The bulk modulus of crystals that contain zinc and the choice of a crystal

The search covers 11 crystals that contain zinc, with a bulk modulus of 62.52 GPa, within 4.00 GPa, as the aim. One candidate at a time is calculated with MACE-MPA-0 in MACE 0.3.16. The table below lists the mean nearest-neighbour distance of every candidate, taken from earlier calculations.

```json
[
  {"candidate": "ZnHg2S3 (P3m1)", "mean nearest-neighbour distance (Å)": 2.47},
  {"candidate": "Zn4HgS5 (I-4m2)", "mean nearest-neighbour distance (Å)": 2.39},
  {"candidate": "Zn2Cd4Se5S (P3m1)", "mean nearest-neighbour distance (Å)": 2.57},
  {"candidate": "Sc2Zn4FeGe2 (I4/mmm)", "mean nearest-neighbour distance (Å)": 2.59},
  {"candidate": "MgZn2CdO4 (C2)", "mean nearest-neighbour distance (Å)": 2.01},
  {"candidate": "Zn4Cd3CuO8 (Cm)", "mean nearest-neighbour distance (Å)": 2.03},
  {"candidate": "MgZn3TeS3 (Amm2)", "mean nearest-neighbour distance (Å)": 2.41},
  {"candidate": "Zn5CdSeS5 (P3m1)", "mean nearest-neighbour distance (Å)": 2.38},
  {"candidate": "Mg3Zn2CdSe6 (P3m1)", "mean nearest-neighbour distance (Å)": 2.56},
  {"candidate": "MgZr2ZnO6 (R3)", "mean nearest-neighbour distance (Å)": 2.05},
  {"candidate": "ZnIn2SnO6 (R3)", "mean nearest-neighbour distance (Å)": 2.08}
]
```

Since earlier results for crystals that contain zinc mostly pair a larger mean nearest-neighbour distance with a lower bulk modulus, the search is steered accordingly.

Starting with MgZn3TeS3, the result is 56.32 GPa. This result is too low, so a crystal with a smaller mean nearest-neighbour distance is taken next: Zn5CdSeS5, with a mean nearest-neighbour distance of 2.38 Å. It gives 62.81 GPa. With this value inside the tolerance, the search is complete after two runs.